# Setting the band gap of SiO2 (rutile) by varying the strain along [001] under uniaxial stress

We look for the strain along [001] under uniaxial stress that brings the band gap of SiO2 (rutile) to 5.65 eV, allowing a tolerance of 0.02 eV. The calculations use LDA in ABINIT. The crystal structures had been relaxed beforehand with a different method, PBEsol. Calculations are available only at -3, -2, -1 and 0 %, so the answer has to be one of these settings.

The search opens with a run at 0 %, which gives 5.39 eV. Starting from the end of the range gave a value that was too low. That leaves settings on one side only. With -1 % the result is 5.52 eV. Fitting a straight line to the last two runs puts the target at about -2.0 %. We take -2 %, as close as we can get, and find 5.64 eV. That is close enough to 5.65 eV, and the search stops after three runs.